For 17 oxygen vacancies in crystals that contain oxygen, the question is which one has a defect formation energy of 6.593 eV within 0.200 eV. Runs use r2SCAN with the unnamed code, one crystal at a time.

Known maximum shift of a host atom of the candidates, from earlier calculations:

```
candidate   crystal structure                                                     defect  max. shift of a host atom (Å)
LiTaO3                    R3c                                O vacancy, cell of 39 atoms                           0.11
GaCuO2               P6_3/mmc                                O vacancy, cell of 31 atoms                           0.37
Si2GeSnO8                Imm2                  O vacancy (site 3 of 4), cell of 35 atoms                           0.46
BaSr2Ti3O9              P-3m1                  O vacancy (site 1 of 2), cell of 29 atoms                           0.16
SrHfO3                   Pnma                  O vacancy (site 1 of 2), cell of 39 atoms                           0.06
PbTiO3                 P2_1/m                  O vacancy (1-fold site), cell of 29 atoms                           0.31
LaLuY2O6                 P3m1    O vacancy (next to 3 La, 6 O and 3 Y), cell of 29 atoms                           0.06
KLaHf2O6                I-42m                  O vacancy (4-fold site), cell of 39 atoms                           0.24
LiHO                        –                         O vacancy, sheet, cell of 23 atoms                           1.02
Al2O3                    R-3c                                O vacancy, cell of 39 atoms                           0.10
LiNiP2O7                   C2                  O vacancy (site 2 of 4), cell of 32 atoms                           1.19
KBa4Sb3O               I4/mcm                                O vacancy, cell of 35 atoms                           0.33
ZrHf3O8                  Amm2                  O vacancy (site 3 of 6), cell of 23 atoms                           0.08
La5YO9                     Cm                  O vacancy (site 4 of 9), cell of 44 atoms                           0.14
InBO3                    R-3c                                O vacancy, cell of 39 atoms                           0.40
TaGa2SbO8                Cmmm  O vacancy (next to 1 Ga, 1 Sb and 1 Ta), cell of 23 atoms                           0.45
GeBi2O5                Cmc2_1                  O vacancy (1-fold site), cell of 31 atoms                           0.22
```

Among oxygen vacancies in crystals that contain oxygen, a larger maximum shift of a host atom has mostly gone with a lower defect formation energy in earlier results. The choice of the next candidate relies on this, within oxygen vacancies in crystals that contain oxygen only.

First candidate: the O vacancy in Si2GeSnO8, giving 5.212 eV. The result falls short of the target. Next is the O vacancy in GeBi2O5, whose maximum shift of a host atom is smaller at 0.22 Å, and it gives 3.126 eV. The O vacancy in GeBi2O5 goes against the expected trend and lands further from the target. The maximum shift of a host atom alone does not decide, and the search goes on. The next candidate, the O vacancy in SrHfO3, has a smaller maximum shift of a host atom of 0.06 Å and gives 7.152 eV. Drawing a straight line through the last two results gives a maximum shift of a host atom near 0.08 Å. The O vacancy in ZrHf3O8, with 0.08 Å, is the closest left and gives 6.542 eV. This matches the target of 6.593 eV within the tolerance, so the crystal is the one looked for.